Which biaxial strain in the (0001) plane gives TiSi4C5 (R3m) a volume per atom of 10.937 Å³, within 0.040 Å³? We address this with PET-MAD-S 1.6+D3(BJ) calculations in UPET. Calculations are available only at -2, -1, 0, +1 and +2 %.

Our first run uses −2 % and returns 10.393 Å³. The result to date is too low. The next step follows from the fact that stretching a crystal usually gives it more volume. Setting 0 % gives 10.760 Å³. The last two runs define a straight line. This line meets the target at about +1.0 %. We use +1 %, the nearest available setting, and obtain 10.945 Å³. With this result inside the tolerance, the search stops.